We look for the pressure that brings the lattice parameter c of TaNbN2 (P3m1) to 18.1248 Å, within 0.0030 Å, using r2SCAN calculations in VASP 6.6.1. Only the settings 0, 2.5, 5 and 10 GPa are available for calculation.

A first calculation at 0 GPa yields 18.1611 Å. The current value is too high. It is known that pressure usually shortens the lattice parameters, so the search shifts to 5 GPa and finds 18.1267 Å. The value of 18.1267 Å at 5 GPa meets the target, so we stop here, after two runs.